# Hunting for a particular effective hole mass among crystals that contain sulfur

The task is to find, among 9 crystals that contain sulfur, one with an effective hole mass of 0.5 mₑ, give or take 0.1 mₑ. Candidates are calculated one by one with AM05 in SIESTA.

The table that follows sets out the minimum direct gap for each candidate, taken from earlier calculations.

| candidate | structure | minimum direct gap (eV) |
|---|---|---|
| ZnBeS2 | R3m | 3.5 |
| Pb5Te4S | I4/mmm | 0.5 |
| Li3SbS4 | I-43m | 1.5 |
| CdPbSeS | R3m | 0.9 |
| Sr2SeSO2 | R3m | 0.5 |
| Zn4SiS6 | Cc | 1.7 |
| CaSO4 | I4_1/a | 5.9 |
| PbS | rock salt | 0.4 |
| AlGaAu2S4 | I-4 | 0.5 |

Looking at earlier results for crystals that contain sulfur, a larger minimum direct gap generally comes with a larger effective hole mass. This trend, limited to crystals that contain sulfur, shapes the search.

1. We start with AlGaAu2S4, which gives 0.3 mₑ.
2. Too low, so we turn to a larger minimum direct gap, choosing CdPbSeS (0.9 eV), which gives 0.5 mₑ.

This is the crystal being sought, so the search ends here.